The task is to find which of 15 crystals that contain carbon has a minimum direct gap of 5.8 eV, within 0.2 eV. We calculate the minimum direct gap one candidate at a time with HSE06@PBE in GPAW 26.7.0. We relax all structures with LDA before these calculations.

The table below lists the known mean atomic mass of each candidate.

```json
[
  {"candidate": "ZrSi5C6 (P3m1)", "mean atomic mass (u)": 25.31},
  {"candidate": "SiCO4 (Cmmm)", "mean atomic mass (u)": 17.35},
  {"candidate": "Si5SnC6 (P3m1)", "mean atomic mass (u)": 27.60},
  {"candidate": "Si3SnC4 (P-43m)", "mean atomic mass (u)": 31.38},
  {"candidate": "Si7SnC8 (P3m1)", "mean atomic mass (u)": 25.71},
  {"candidate": "SiSn3C4 (P-43m)", "mean atomic mass (u)": 54.03},
  {"candidate": "SiC (zinc blende)", "mean atomic mass (u)": 20.05},
  {"candidate": "Zr3Si5C8 (P-4)", "mean atomic mass (u)": 31.89},
  {"candidate": "Y3C2Br (P-3m1)", "mean atomic mass (u)": 61.77},
  {"candidate": "SiC (P6_3mc)", "mean atomic mass (u)": 20.05},
  {"candidate": "HfSi7C8 (P3m1)", "mean atomic mass (u)": 29.45},
  {"candidate": "AlAgH2CO5 (Imma)", "mean atomic mass (u)": 22.89},
  {"candidate": "Si2CO6 (C2)", "mean atomic mass (u)": 18.24},
  {"candidate": "SiC (P3m1)", "mean atomic mass (u)": 20.05},
  {"candidate": "HfC (P3m1)", "mean atomic mass (u)": 95.25}
]
```

For crystals that contain carbon, earlier results link a higher mean atomic mass to a smaller minimum direct gap in most cases, and the search follows this trend. First, AlAgH2CO5 yields 4.7 eV. The value undershoots, so we select Si2CO6, whose mean atomic mass of 18.24 u is lower. This gives 8.6 eV. To bring the value down, we pick a crystal with a higher mean atomic mass, SiC (zinc blende) at 20.05 u. It gives 5.8 eV. The result lies within the tolerance, so this is the crystal we look for, found after three runs.